# Finding the pressure that gives Na2GeO3 (Cmc2_1) a chosen lattice parameter c

The goal here is to find the pressure at which Na2GeO3 (Cmc2_1) has a lattice parameter c of 4.599 Å, within 0.020 Å. We answer this with r2SCAN, using VASP 6.6.1. The runs can only be made at the following settings: 0, 5, 10 and 15 GPa.

The search begins with a run at 0 GPa, which gives 4.879 Å. To correct a value that is too high, we use the fact that pressure usually shortens the lattice parameters. This leads to 5 GPa, and the run gives 4.712 Å. If we draw a straight line through the last two results, it meets the target at roughly 8.4 GPa. We use the closest setting, 10 GPa, and obtain 4.586 Å. This is within the tolerance, so the search ends after three runs.